Target: a band gap of 7.764 eV for BPO4 (I-4), within 0.020 eV. Setting: pressure. Method: PBEsol in Quantum ESPRESSO 7.5. Calculations are available only at 0, 4, 8 and 16 GPa.

Run one uses 0 GPa and gives 7.335 eV. The search began at an end of the available settings. That result falls short of the target. The next candidate is 4 GPa, on the only side left. It yields 7.530 eV. The last two runs suggest, by a straight line, about 8.8 GPa. The closest setting we can use is 8 GPa. It yields 7.697 eV. The direction is right. The step was not large enough, so we continue to 16 GPa. It gives 7.756 eV. It matches the target of 7.764 eV within the tolerance. No further runs are needed.